## Finding the biaxial strain in the (001) plane at which LiInO2 (I4_1/amd) reaches a target density

To find the biaxial strain in the (001) plane that brings the density of LiInO2 (I4_1/amd) to 5.761 g/cm³ (tolerance 0.005 g/cm³), we ran a series of PET-OMAD-S calculations in UPET 0.3.1. Within this study, runs can be made at -1, 0, +1 and +2 % and at no other setting.

At 0 %, the initial calculation yields 5.831 g/cm³. At this stage the result was too high. It is known that stretching a crystal usually lowers its density, so +1 % was chosen next, giving 5.792 g/cm³. A straight line through the last two runs reaches the target at about +1.8 %. The nearest available setting, +2 %, gives 5.763 g/cm³. This meets the target: at +2 %, the value is 5.763 g/cm³, after three runs in total.